# Finding the biaxial strain in the (0001) plane that gives NiCu (R-3m) a chosen volume per atom

Using PBEsol in GPAW 26.7.0, we look for the biaxial strain in the (0001) plane at which the volume per atom of NiCu (R-3m) equals 10.497 Å³ to within 0.030 Å³. Only the settings -3.6, -2.4, -1.2 and 0 % can be computed, and the search is restricted to these values.

The first run, at −1.2 %, gives 10.659 Å³. The result so far is too high, and stretching a crystal usually gives it more volume. On that basis the search continues with −3.6 %, which returns 10.310 Å³. A straight line through the last two runs reaches the target at about −2.3 %. The nearest available setting is −2.4 %, which gives 10.485 Å³. This meets the target of 10.497 Å³ within the tolerance, so no further runs are needed.